The task here is to find the thickness of a film with (110) faces at which the minimum direct gap of InN (zinc blende) comes to 0.63 eV, within 0.02 eV. We answer it by calculation with r2SCAN in GPAW. We are restricted to the settings 5.3, 7.1, 8.8 and 10.6 Å, since these are the only ones for which calculations can be run.

A first calculation at 7.1 Å yields 0.80 eV.

That lies above the target, but from one point we cannot yet tell the direction. A second run at 8.8 Å gives 0.64 eV.

That is within the tolerance, and the search stops here.